Using PBEsol in GPAW 26.7.0, we calculate the Fermi velocity of candidates from a set of 8 crystals that contain lead, one at a time, until one lies within 0.3 ×10⁵ m/s of 3.6 ×10⁵ m/s. Each candidate comes with a known mean atomic mass, listed below.

| candidate | structure | mean atomic mass (u) |
|---|---|---|
| GePb2C | P-4m2 | 125 |
| SnPbSbCl | Amm2 | 121 |
| CdPbSbP | R3m | 118 |
| CdPbTe2 | P4/mmm | 144 |
| PbSb | WC type | 164 |
| TiSnPbC | Pmm2 | 96 |
| InPb | CsCl type | 161 |
| VGe2Pb | P4/mmm | 101 |

For crystals that contain lead, earlier results suggest that the mean atomic mass and the Fermi velocity rise together: a higher mean atomic mass mostly means a higher Fermi velocity. The choice of candidate follows this rule.

First we calculate InPb and get 13.2 ×10⁵ m/s.

That is too high, so we move to a crystal with a lower mean atomic mass: TiSnPbC, at 96 u. It gives 3.0 ×10⁵ m/s.

A linear estimate from the last two results points to a mean atomic mass of roughly 100 u. The closest candidate left is VGe2Pb, at 101 u, which gives 4.3 ×10⁵ m/s.

After three runs, the search ends without a match. Going by the results so far and the rule we used to choose candidates, the crystal we want should have a mean atomic mass between 96 u and 101 u, but none of the untried candidates falls in that range. The closest result was the one for TiSnPbC, at 3.0 ×10⁵ m/s.